We search 15 films that contain gallium for a crystal with an ionisation energy of 4.559 eV, accepting deviations up to 0.040 eV. Each candidate is calculated separately with revTPSS in VASP 6.6.1. The crystal structures were taken from an earlier relaxation with PBEsol.

Values of the band gap from earlier calculations are available for all candidates and are listed below.

```
candidate,crystal structure,film,band gap (eV)
GaHO2(010),Pnma,7.4 Å,2.770
Ga3SbAs2(010),Imm2,18.5 Å,0.525
GaInAs2(11-20),R3m,8.3 Å,1.091
Ga5As4P(11-20),R3m,6.0 Å,0.184
Ga2In2Sb3As(11-20),–,"9 Å, As at the surface",1.064
GaInSb2(11-20),–,"9 Å, Sb at the surface",0.953
Al4Ga3In2N9(010),–,"14 Å, In at the surface",0.326
GaIn2As2P(010),Cm,4.2 Å,1.685
Sc2GaN3(010),Immm,8.9 Å,0.938
GaIn2As3(100),I-4m2,8.4 Å,0.986
AlGaInSb3(11-20),P3m1,8.9 Å,0.707
GaAs(110),zinc blende,8.0 Å,0.974
Al2GaN3(010),–,"14 Å, Al at the surface",2.365
Ga3In2SbAs4(010),Cm,8.4 Å,0.976
Ga2InAsP2(010),Imm2,8.0 Å,0.836
```

For films that contain gallium, earlier results indicate that a larger band gap mostly comes with a higher ionisation energy, so the next candidate is picked accordingly.

1. The search starts with Ga3In2SbAs4(010), whose ionisation energy is calculated to be 4.890 eV.
2. The result is above the target, so we continue with Ga3SbAs2(010), a candidate with a smaller band gap (0.525 eV), and obtain 4.538 eV.

This lies within the tolerance around the target of 4.559 eV, so this crystal is the one sought, found after two runs.